## Choosing the pressure that gives Al3In2As3P2 (R3m) its target volume per atom

Problem: at which pressure does the volume per atom of Al3In2As3P2 (R3m) reach 21.28 Å³, to within 0.10 Å³? This is answered by calculations with GFN1-xTB in tblite. Restrict the search to 0, 2, 4 and 8 GPa, since these are the only settings at which runs can be carried out.

We start at 0 GPa and obtain 23.45 Å³. The current result is too high. Given that pressure lowers the volume per atom, 4 GPa is the sensible next choice, and it yields 22.20 Å³. A linear estimate from the last two runs puts the target near 6.9 GPa. We take the closest setting, 8 GPa, and obtain 21.26 Å³. This is within the tolerance of the target, so the search ends here.